### Using strain along [1-100] under uniaxial stress to steer Cd6Te4SeS (P3) toward a chosen density

The aim is to find the strain along [1-100] under uniaxial stress at which Cd6Te4SeS (P3) has a density of 5.779 g/cm³, to within 0.006 g/cm³. The runs use Stillinger-Weber in LAMMPS 22 Jul 2025. Only the settings -2.4, -1.2, 0, +1.2 and +2.4 % are available, so the search is limited to these values.

We start at 0 % and get 5.745 g/cm³. Our value is too low, and stretching a crystal usually lowers its density. The search therefore moves to -1.2 %, where we get 5.777 g/cm³. The result matches the target within the tolerance, so we stop here.